## Selecting from point defects in crystals that contain antimony by change in volume per atom

One candidate at a time, calculations with PET-OMAD-S in UPET 0.3.1 determine the change in volume per atom until one of 9 point defects in crystals that contain antimony gives -1.454 % within 0.090 %. Earlier calculations provide the distance to the site's neighbours of every candidate. The table shows these values.

```
candidate  crystal structure                                           defect  mean distance to neighbours (Å)
Al4SbAs2P              P-42m                       Se-doped, cell of 32 atoms                            2.580
PtBiSb                    R3                       In-doped, cell of 24 atoms                            2.769
Al2SbAs                  R3m                                         12.5% Si                            2.425
InSb             zinc blende                       Pb-doped, cell of 32 atoms                            2.913
InAlSb2                  R3m                       Cd-doped, cell of 28 atoms                            2.792
In4SbAs3               P-42m  16.7% Se, +3% biaxial strain in the (001) plane                            2.790
La2Sb                 I4/mmm                       Pb-doped, cell of 30 atoms                            3.408
AlGaSbAs                P3m1                       Zn-doped, cell of 48 atoms                            2.539
GaSb             zinc blende                                           25% Se                            2.606
```

The search relies on a trend from earlier results for point defects in crystals that contain antimony: where the distance to the site's neighbours is larger, the change in volume per atom is mostly larger as well.

The first result, for Cd-doped InAlSb2, is 0.868 %.

Since the value lies above the target, the search picks Al2SbAs with 12.5% Si, whose distance to the site's neighbours of 2.425 Å is smaller. It gives -1.415 %.

The search ends here, after two runs, with this crystal as the answer.